**Selecting a crystal from crystals that contain indium by its density**

The task is to find, among 12 crystals that contain indium, one with a density of 9.09 g/cm³ to within 0.10 g/cm³. I run PBEsol in VASP 6.6.1 for one candidate after another.

For every candidate, the mean atomic mass is known in advance and given below.

| candidate | structure | mean atomic mass (u) |
|---|---|---|
| In4Au | I4_1/a | 131 |
| AlGaIn2As2N2 | Pm | 63 |
| GaInAs2 | Pm | 84 |
| Li2InPTe | P4/mmm | 57 |
| KInH2S2 | Pm | 37 |
| Y2ScInO6 | R3 | 43 |
| AlInBiP | P3m1 | 95 |
| LiInSe | C2/m | 67 |
| Al5InAs6 | Cm | 58 |
| Al2In3Sb5 | Cm | 101 |
| In2BSb2As | I-4m2 | 93 |
| GaIn7N8 | Pmm2 | 62 |

Earlier results for crystals that contain indium show that those with a higher mean atomic mass mostly have a higher density. I use this to choose the next candidate. The first candidate is GaIn7N8, with a density of 6.84 g/cm³. Since this falls short, the next candidate should have a higher mean atomic mass. I choose Al2In3Sb5, at 101 u, and get 5.16 g/cm³. With Al2In3Sb5 the result went the wrong way, which shows that the mean atomic mass is not the only factor. I carry on. Since the value is below the target, In4Au follows, with its higher mean atomic mass of 131 u. It gives 9.07 g/cm³. The result lies within the tolerance, so this crystal is the one sought.